I look among 15 crystals that contain sulfur for one with a band gap of 0.50 eV within 0.10 eV, calculating each candidate in turn with HSE06 in VASP. The geometries used here had been relaxed with r2SCAN in advance. For all candidates, the mean atomic mass is known in advance:

```
candidate      structure  mean atomic mass (u)
Ag2HgSnS4           Ama2                  82.9
InAuS2             I-42d                  94.0
RbIrS2              R-3m                  85.5
LuScAl2S6         P2_1/c                  46.6
NaS             P6_3/mmc                  27.5
Zn3Se2S             P3m1                  64.4
MgZn2Se2S           P3m1                  57.5
Cu2HgPbSeS3           P1                  88.8
Y4Sb2S3            P-43m                  77.3
Cd4Hg2Te4SeS          C2                 122.7
Al2CS              I-42d                  24.5
Mg5Cd6HgTe6S6       P31m                  81.4
Hg4Te2SeS           P3m1                 146.1
Ca2SeS              R-3m                  47.8
ZnS            NiAs type                  48.7
```

I chose candidates with this in mind: among crystals that contain sulfur, earlier results show that the band gap is mostly smaller where the mean atomic mass is higher.

The first candidate is Al2CS, with a band gap of 2.53 eV. Since the value is above the target, I choose RbIrS2, whose mean atomic mass is higher at 85.5 u. Its result is 0.00 eV. The last two results, joined by a straight line, suggest a mean atomic mass of about 73.4 u. I take Y4Sb2S3 (77.3 u) as the nearest candidate left and get 0.55 eV. So this crystal is the one I was looking for, found after three runs.